# Search for the pressure that gives BiSbTe2Se (R3m) the wanted mean nearest-neighbour distance

At which pressure does the mean nearest-neighbour distance of BiSbTe2Se (R3m) reach 2.97 Å, within 0.01 Å? This was determined with PET-MAD-S 1.6+D3(BJ) calculations in UPET. Runs are restricted to 0, 1.5, 3 and 6 GPa.

The first run, at 0 GPa, gives 3.01 Å. It is known that pressure usually brings the atoms closer together. With the current value too high, 3 GPa is chosen next and yields 2.97 Å. The result meets the target of 2.97 Å within the tolerance, which ends the search.